We seek, among 8 crystals of the WC type that contain boron, a crystal with a density of 3.25 g/cm³ to within 0.20 g/cm³. Each candidate is calculated in turn with PBE, using VASP 6.6.1.

The mean atomic mass is already known for every candidate and is listed in the table below.

| candidate | mean atomic mass (u) |
|---|---|
| BAs | 42.9 |
| BTe | 69.2 |
| HfB | 94.7 |
| BeB | 9.9 |
| CaB | 25.4 |
| SiB | 19.4 |
| CsB | 71.9 |
| BP | 20.9 |

Previous calculations on crystals of the WC type that contain boron indicate that the density is mostly higher where the mean atomic mass is higher. This relation, limited to crystals of the WC type that contain boron, is used to choose the next candidate.

A first calculation, for HfB, gives 10.42 g/cm³.

The value is above the target, and the next candidate is therefore BP, whose mean atomic mass of 20.9 u is lower. Its result is 3.33 g/cm³.

The value lies within the tolerance, so this is the crystal the search was meant to find.